There are 15 crystals that contain antimony to choose from, and the aim is a lattice thermal conductivity at 300 K of 22.4 W/(m K), within 1.0 W/(m K). Each candidate's lattice thermal conductivity at 300 K is computed separately at the r2SCAN level in the unnamed plane-wave code.

The following table lists the known mean atomic mass of all candidates.

| candidate | structure | mean atomic mass (u) |
|---|---|---|
| In6Sb5P | Pmm2 | 111 |
| In4SbAsP2 | I-42m | 90 |
| Al2Ga4Sb3P3 | P3m1 | 66 |
| AlGa2In2Sb5 | R3m | 100 |
| GaIn5SbP5 | Pmm2 | 77 |
| In7Sb3As4 | R3m | 105 |
| GaIn3Sb4 | Pmm2 | 113 |
| Al3GaInSb5 | R3m | 87 |
| Al3GaSb4 | R3m | 80 |
| Al5InSb6 | C222 | 82 |
| In4SbAs3 | Amm2 | 101 |
| GaB2SbAs2 | P3m1 | 60 |
| Al7Sb2As4P | R3m | 55 |
| AlGaInSb3 | P3m1 | 96 |
| In7Sb2As4P | R3m | 98 |

Among crystals that contain antimony, a higher mean atomic mass has generally gone together with a lower lattice thermal conductivity at 300 K in earlier results. The search makes use of this. For Al3GaSb4, the first crystal calculated, the lattice thermal conductivity at 300 K is 39.6 W/(m K). The value lies above the target, and In7Sb3As4, whose mean atomic mass of 105 u is higher, is tried next. The result is 10.2 W/(m K). On a linear estimate from the last two results, the target corresponds to a mean atomic mass of roughly 95 u. The closest remaining candidate is AlGaInSb3, at 96 u, which yields 16.6 W/(m K). A straight line through the last two results puts the target at a mean atomic mass of about 88 u. Of the remaining candidates, Al3GaInSb5 comes nearest (87 u), and it gives 18.9 W/(m K). This is too low, so a crystal with a lower mean atomic mass is taken next: Al5InSb6, whose mean atomic mass is 82 u. It gives 22.8 W/(m K). As the value lies within the tolerance of the target, this crystal is the one sought, found after five runs.